### Which of the crystals of four elements has the wanted volume per atom

We look for a crystal among 12 crystals of four elements with a volume per atom of 13.54 Å³. A deviation of up to 0.60 Å³ is accepted. Each candidate is calculated separately with VASP at the PBEsol level.

For all candidates, the mean atomic mass is known in advance:

| candidate | structure | mean atomic mass (u) |
|---|---|---|
| GaCuSi2O6 | C2/c | 28.5 |
| AlGaPN | Pmn2_1 | 35.4 |
| CaEuTi2O6 | P4/mmm | 38.4 |
| Lu2InSbO6 | R3 | 68.3 |
| Cs2LiAgCl4 | P4mm | 65.3 |
| CuAgPdBi | P3m1 | 121.7 |
| LiMgHBr2 | P2/m | 38.4 |
| Ta3GeSnC3 | R3m | 96.3 |
| CoPtRuSi6 | I4mm | 58.2 |
| Bi2Sb2P3Br3 | Cm | 99.4 |
| K4BiAsCl12 | R-3m | 48.1 |
| SrYbMg4Sb4 | P2/m | 84.5 |

Earlier results for crystals of four elements show a trend. Those with a higher mean atomic mass mostly have a larger volume per atom. We use this to guide the choice. For SrYbMg4Sb4, the first candidate, we get 28.57 Å³. Since the value is too high, we look for a lower mean atomic mass. GaCuSi2O6 has 28.5 u. It gives 13.66 Å³. This crystal matches the target within the tolerance. The search is done.